# Identifying a crystal with a prescribed change in volume per atom among tin-doped crystals

We searched among 10 tin-doped crystals for one with a change in volume per atom of −1.163 %, within 0.100 %, calculating the change in volume per atom with r2SCAN+D3(BJ) in VASP for one candidate at a time. The candidates and their distance to the site's neighbours, taken from earlier calculations, are summarised in the following table.

| candidate | crystal structure | defect | mean distance to neighbours (Å) |
|---|---|---|---|
| ZrCl3 | P6_3/mcm | Sn-doped, cell of 24 atoms | 2.855 |
| Bi2Sb2Te5Se | Cm | Sn-doped, cell of 30 atoms | 3.101 |
| In3Te4 | R-3m | Sn-doped, cell of 28 atoms | 3.064 |
| Sb2Te2Se | R3m | Sn-doped, cell of 35 atoms | 3.012 |
| Ga3InSe3S | P3m1 | Sn-doped, cell of 32 atoms | 2.663 |
| ScAlSe3 | P3m1 | Sn-doped, cell of 35 atoms | 2.701 |
| HfPtSe4 | P-3m1 | Sn-doped, cell of 24 atoms | 2.679 |
| Mo2Se3S | P-3m1 | Sn-doped, cell of 36 atoms | 2.639 |
| GaBP2 | R3m | Sn-doped, cell of 28 atoms | 2.416 |
| InSe | R3m | Sn-doped, cell of 28 atoms | 2.767 |

Among tin-doped crystals, earlier results indicate that a larger distance to the site's neighbours is mostly accompanied by a smaller change in volume per atom. This relation was used to select the next candidate.

The initial calculation, for Sn-doped In3Te4, gives 0.648 %. As the value lies above the target, the search continued with Sn-doped Bi2Sb2Te5Se, which has a larger distance to the site's neighbours of 3.101 Å and gives −1.194 %. With agreement within the tolerance, this crystal is the one sought, found after two runs.